# The band gap of crystals with the zinc-blende structure and the search for a match

Among 10 crystals with the zinc-blende structure, we look for one with a band gap of 1.111 eV, within 0.060 eV. The band gap is calculated for one candidate at a time with optB86b-vdW in VASP. Previous calculations have established the formation energy of every candidate. These values are collected in the following table.

```
candidate	formation energy (eV/atom)
ZrTe	-0.020
TaN	-0.819
SnAs	0.149
InN	-0.025
GaAs	-0.315
SiGe	0.038
AlAs	-0.492
InAs	-0.182
ZnTe	-0.412
BeS	-1.243
```

In earlier results for crystals with the zinc-blende structure, the formation energy and the band gap have mostly moved in opposite directions, so that a higher formation energy meant a smaller band gap. The search follows this trend. First in line is SnAs, with a result of 0.000 eV. This is too low, so the next candidate should have a lower formation energy: ZnTe, with -0.412 eV/atom. It gives 1.107 eV. This result is within the tolerance, and so this crystal is the answer to the search.